### Which of the crystals of space group R3m meets a target longitudinal speed of sound

Among 15 crystals of space group R3m, one with a longitudinal speed of sound of 6.55 km/s, within 0.20 km/s, is sought. Each candidate gets a separate MACE-MPA-0 calculation in MACE.

Each candidate's mean atomic mass is known in advance and listed below.

```json
[
  {"candidate": "Co2NiRu", "mean atomic mass (u)": 69.41},
  {"candidate": "CaSiGe", "mean atomic mass (u)": 46.93},
  {"candidate": "ZnGaIn3CdO8", "mean atomic mass (u)": 51.43},
  {"candidate": "Cd4Te2SeS", "mean atomic mass (u)": 101.98},
  {"candidate": "CdPbTeSe", "mean atomic mass (u)": 131.55},
  {"candidate": "Co2NiRuSi8", "mean atomic mass (u)": 41.86},
  {"candidate": "Si9Ge", "mean atomic mass (u)": 32.54},
  {"candidate": "InBiSbAs", "mean atomic mass (u)": 130.12},
  {"candidate": "NbSi6C7", "mean atomic mass (u)": 24.68},
  {"candidate": "Mg2Zn3Se4S", "mean atomic mass (u)": 59.27},
  {"candidate": "Li4MgRh2Pb", "mean atomic mass (u)": 58.14},
  {"candidate": "GeSnTeS", "mean atomic mass (u)": 87.75},
  {"candidate": "GaBSbAs", "mean atomic mass (u)": 69.30},
  {"candidate": "Ga4SiPb", "mean atomic mass (u)": 85.70},
  {"candidate": "Fe2Co2Pt", "mean atomic mass (u)": 84.93}
]
```

Earlier results for crystals of space group R3m show that a higher mean atomic mass mostly goes with a lower longitudinal speed of sound. This guides the choice.

The search starts with Cd4Te2SeS, which gives 3.26 km/s.

This is too low, so the next candidate has a lower mean atomic mass: ZnGaIn3CdO8, at 51.43 u. It gives 5.54 km/s.

A straight line through the last two results puts the target at a mean atomic mass of about 29.04 u. Of the remaining candidates, Si9Ge comes nearest, at 32.54 u, and gives 7.54 km/s.

Drawing a straight line through the two latest points gives a mean atomic mass near 41.89 u, so Co2NiRuSi8 (41.86 u) is next. It gives 6.66 km/s.

This is the crystal the search was looking for.